The aim is to find a crystal among 12 crystals that contain antimony whose density is 4.98 g/cm³, accurate to 0.20 g/cm³. Candidates are run one at a time with r2SCAN in VASP.

The following table lists the candidates together with their mean atomic mass, known beforehand.

| candidate | mean atomic mass (u) |
|---|---|
| In3Ag3BiSb (Pm) | 125 |
| NiCuSb2 (P-3m1) | 91 |
| WSb2 (Pa-3) | 142 |
| AlInSbAs (Pmn2_1) | 85 |
| La2BeSb2Se (P-6m2) | 102 |
| AlGa2In3Sb6 (P31m) | 103 |
| InSb (Immm) | 118 |
| Al3Ga3Sb2As3P (P31m) | 66 |
| AlIn5Sb6 (P3m1) | 111 |
| Lu3YNi4Sb4 (P-43m) | 111 |
| AlGa3In2Sb5As (Cm) | 96 |
| Al3InSbP3 (Pmm2) | 51 |

Among crystals that contain antimony, a higher mean atomic mass has mostly gone with a higher density in earlier results. We use this to choose the next candidate.

A first calculation, for WSb2, yields a density of 9.51 g/cm³. Since the value is too high, a crystal with a lower mean atomic mass comes next. That is AlInSbAs, at 85 u, and it yields 4.93 g/cm³. The result meets the target of 4.98 g/cm³, so this is the crystal we wanted.